The task is to find a crystal among 11 crystals of two elements whose density is 3.229 g/cm³. A deviation of 0.500 g/cm³ is allowed. We calculate one candidate after another with PBE+SOC in VASP.

For all candidates, the mean atomic mass is known in advance. It is listed below.

```
candidate	mean atomic mass (u)
FeSi (P2_13)	42.0
InSb (zinc blende)	118.3
AgW3 (Cu3Au type)	164.8
ZrRu (CsCl type)	96.1
HfB2 (P6/mmm)	66.7
TiAl3 (I4/mmm)	32.2
WC (WC type)	97.9
SiGe (Imm2)	50.4
MgSe (rock salt)	51.6
GaSb (zinc blende)	95.7
HfC (zinc blende)	95.3
```

The choice is guided by earlier results for crystals of two elements. In those, the mean atomic mass and the density mostly increase together. A higher mean atomic mass therefore points to a higher density.

1. We begin with HfB2, which gives 11.138 g/cm³.
2. The last result is too high. We therefore try TiAl3, whose mean atomic mass of 32.2 u is lower. This gives 3.358 g/cm³.

The value agrees with 3.229 g/cm³ within the tolerance. So this crystal is the one we wanted.